At which biaxial strain in the (0001) plane does ZnS (P6_3mc) reach a band gap of 2.47 eV, within 0.01 eV? This is answered with r2SCAN calculations in VASP. Only the settings -1.2, 0, +1.2 and +2.4 % are available for calculation.

The first run, at 0 %, gives 2.74 eV.

The value is too high. The direction is not yet known, so a further run is made at -1.2 %. It yields 2.76 eV.

The last step went the wrong way. The next run is at +1.2 %, on the other side, and gives 2.61 eV.

A linear estimate from the last two runs places the target near +3.4 %. The run at +2.4 %, the nearest available setting, gives 2.47 eV.

The deviation from 2.47 eV is within the tolerance. In total, the search took four runs.